A density of 4.11 g/cm³, within 0.09 g/cm³, is sought among 15 crystals of space group Cm that contain phosphorus, calculating the candidates one by one with GFN1-xTB in tblite 0.8.0.

Each candidate's mean atomic mass, known beforehand, is given below.

| candidate | mean atomic mass (u) |
|---|---|
| Al5Ga3As7P | 56 |
| Al5GaSbP5 | 40 |
| Al4BP5 | 27 |
| In7As2P3N2 | 77 |
| Al3GaAs3P | 51 |
| Ga5SbAs3P | 73 |
| Al2Ga2InAs4P | 64 |
| Ga8SbP7 | 56 |
| Al2Ga5InP8 | 48 |
| Ga4AsP3 | 56 |
| Al5AsP3N | 32 |
| Ga6SbAsP4 | 62 |
| Al2In3P5 | 55 |
| AlGaIn2As2P2 | 67 |
| Al4As3P | 45 |

Among crystals of space group Cm that contain phosphorus, a higher mean atomic mass has mostly come with a higher density in earlier results, which guides the selection.

For Al5GaSbP5, the first candidate, the density comes out as 3.02 g/cm³.

This result is too low, so a crystal with a higher mean atomic mass is taken next: Al5Ga3As7P, with a mean atomic mass of 56 u. It gives 4.17 g/cm³.

The result meets the target of 4.11 g/cm³ within the tolerance, so this is the crystal sought.